Among 14 crystals that contain gallium, we search for one with a minimum direct gap of 2.1 eV within 0.1 eV, calculating each candidate separately with r2SCAN in VASP 6.6.1. All structures used here had first been relaxed with PBEsol.

Each candidate's mean atomic mass is known in advance and is given in the following table.

```json
[
  {"candidate": "AlGaIn2P4 (R3m)", "mean atomic mass (u)": 56},
  {"candidate": "AlGaInSb3 (Cm)", "mean atomic mass (u)": 96},
  {"candidate": "GaIn2AsP2 (I-4m2)", "mean atomic mass (u)": 73},
  {"candidate": "AlGa3Sb4 (Cm)", "mean atomic mass (u)": 90},
  {"candidate": "ZnGa4CdO8 (F-43m)", "mean atomic mass (u)": 42},
  {"candidate": "GaAlAs2 (R3m)", "mean atomic mass (u)": 62},
  {"candidate": "Ga2InBN4 (Pm)", "mean atomic mass (u)": 40},
  {"candidate": "AlGa2N3 (P-3m1)", "mean atomic mass (u)": 35},
  {"candidate": "Al4GaSb5 (Imm2)", "mean atomic mass (u)": 79},
  {"candidate": "AlGa5N6 (P3m1)", "mean atomic mass (u)": 38},
  {"candidate": "ZnAlGaO4 (R3m)", "mean atomic mass (u)": 32},
  {"candidate": "MgGaSe2I (P2/m)", "mean atomic mass (u)": 76},
  {"candidate": "Al3Ga2As3P2 (Cm)", "mean atomic mass (u)": 51},
  {"candidate": "Al2GaBAs4 (P3m1)", "mean atomic mass (u)": 54}
]
```

The next candidate was chosen using a trend from earlier results for crystals that contain gallium: a higher mean atomic mass mostly goes with a smaller minimum direct gap.

1. For the first candidate, Al2GaBAs4, the result is 0.3 eV.
2. Too low, so a crystal with a lower mean atomic mass is tried: ZnAlGaO4, at 32 u, which gives 2.5 eV.
3. The last two results give a linear estimate of about 36 u for the mean atomic mass. Among the candidates left, AlGa2N3 is closest with 35 u, and its result is 3.2 eV.
4. The result for AlGa2N3 moved away from the target, against the rule of thumb, so the mean atomic mass is not all that counts. The search continues. Since the value is too high, the next candidate is Al3Ga2As3P2, with a higher mean atomic mass of 51 u. Its result is 2.1 eV.

The result matches the target of 2.1 eV within the tolerance, so this crystal is the one sought.